### The biaxial strain in the (10-10) plane at which SiC (P3m1) reaches a desired volume per atom

We look for the biaxial strain in the (10-10) plane that brings the volume per atom of SiC (P3m1) to 10.6 Å³, within 0.1 Å³, using MACE-MPA-0 calculations in MACE. Only the settings -3, -1.5, 0, +1.5 and +3 % are available for calculation.

Starting at +3 %, we get 11.1 Å³.

The value so far is too high. Since stretching a crystal usually gives it more volume, the next run moves to +1.5 %, which gives 10.8 Å³.

A linear estimate from the last two results points to about +0.5 %. We run the closest setting, 0 %, and get 10.6 Å³.

This one is within the tolerance, and the search finishes.